We want to find, among 12 crystals that contain germanium, a crystal whose Debye temperature is 392 K, allowing 5 K. The Debye temperature is calculated for one candidate after another with Tersoff in LAMMPS 22 Jul 2025. Each candidate's mean atomic mass is known in advance. Here they are.

```
candidate,structure,mean atomic mass (u)
Si9Ge5,R3m,43.99
Si7Ge3,Imm2,41.45
Si11Ge,Pmm2,31.80
Si9Ge,Cm,32.54
Si9Ge,R3m,32.54
Si5Ge3,P-43m,44.79
SiGe9,R3m,68.18
SiGe3,P-4m2,61.49
Si7Ge3,R3m,41.45
SiGe,Pmma,50.36
Si7Ge,P-43m,33.65
SiGe,zinc blende,50.36
```

In earlier results for crystals that contain germanium, the mean atomic mass and the Debye temperature mostly move in opposite directions: a higher mean atomic mass tends to come with a lower Debye temperature. This informs which candidate we take.

The search begins with Si9Ge5, whose Debye temperature turns out to be 476 K. Since the value is too high, we pick a candidate with a higher mean atomic mass. That is SiGe3, at 61.49 u, which yields 413 K. A straight line through the last two results puts the target at a mean atomic mass of about 67.32 u. Of the remaining candidates, SiGe9 comes nearest (68.18 u), and it gives 394 K. This is the crystal we were looking for, and the search ends here.